This search looks for the pressure that brings the minimum direct gap of Li2TaNbO6 (P4/m) to 4.205 eV within 0.005 eV, using GPAW 26.7.0 with HSE06@PBE. The geometries going into these calculations come from a prior relaxation with PBEsol. The set of settings that can be run is fixed to 0, 2, 4, 6 and 8 GPa.

We start at 0 GPa and get 4.249 eV. With the first run at the end of the range already too high, every remaining candidate lies on one side. The workflow picks 4 GPa and obtains 4.202 eV. The run at 4 GPa gives 4.202 eV, which is close enough to 4.205 eV. That completes the search in two runs. Exactly 4.205 eV would correspond to about 3.74 GPa, going by interpolation between the runs.